Among 11 crystals that contain cadmium, I looked for one with a maximum zone-centre phonon frequency without LO shift of 265.1 cm⁻¹ to within 20.0 cm⁻¹. The calculations were done with r2SCAN in VASP, one candidate at a time.

Earlier calculations give the volume per atom for every candidate, as follows:

```
candidate,structure,volume per atom (Å³)
TiCdN2,I-42d,13.954
CdTe,wurtzite,35.298
MgBeCd2Te4,P3m1,31.724
HfCdN2,I4_1/amd,12.688
MgCd,Fd-3m,21.131
Be2Cd3Se4S,I-4m2,23.047
InCdSbS,R3m,30.491
CdPb2Te2Se,P3m1,40.214
MgCdO2,R3m,14.017
MgCdS2,R3m,23.984
MgCdSe2,R3m,27.516
```

The choice was guided by earlier results for crystals that contain cadmium, where those with a larger volume per atom mostly had a lower maximum zone-centre phonon frequency without LO shift.

I started with CdPb2Te2Se, which gave 144.6 cm⁻¹.

Since the result is below the target, I moved to a smaller volume per atom and took CdTe (35.298 Å³), which gave 142.6 cm⁻¹.

Here the rule of thumb failed: CdTe moved the result away from the target. Other things besides the volume per atom play a part, and the search went on. Since the result is below the target, I moved to a smaller volume per atom and took InCdSbS (30.491 Å³), which gave 267.6 cm⁻¹.

That matches the target of 265.1 cm⁻¹ within the tolerance, so this is the crystal I was looking for. It took three runs to find it.